ZrReTe2S2 (P-6m2): volume per atom against pressure

Which pressure gives ZrReTe2S2 (P-6m2) a volume per atom of 23.1 Å³, within 0.1 Å³? This is found by calculation, with rev-vdW-DF2 in CP2K 2026.2. The choice is restricted to 0, 0.5, 1, 1.5 and 2 GPa.

First run at 1 GPa: the result is 22.6 Å³.

So far the result is too low. It is known that pressure lowers the volume per atom. The search therefore moves to 0 GPa, which gives 23.1 Å³.

That meets the target of 23.1 Å³ within the tolerance, so no further runs are needed.